### Mg3Au (P6_3/mmc): finding the biaxial strain in the (0001) plane that gives the wanted volume per atom

The task: find the biaxial strain in the (0001) plane at which Mg3Au (P6_3/mmc) has a volume per atom of 20.63 Å³, within 0.05 Å³. We use PBE in VASP 6.6.1 for each run. The calculations can be done at -1.6, -0.8, 0, +0.8 and +1.6 %. No other settings are available.

At 0 %, the first run gives 20.45 Å³. The last value was too low. Since stretching a crystal usually gives it more volume, the right move is toward +1.6 %. The result there is 21.00 Å³. Draw a straight line through the last two results. It hits the target near +0.52 %. We run at +0.8 %, the closest setting we have, and get 20.72 Å³. Here the search ends without a match. Between the neighbouring settings 0 % and +0.8 %, the results bracket 20.63 Å³. Neither is close enough. The closer one is +0.8 %, at 20.72 Å³. A straight-line estimate puts the target at roughly +0.53 %.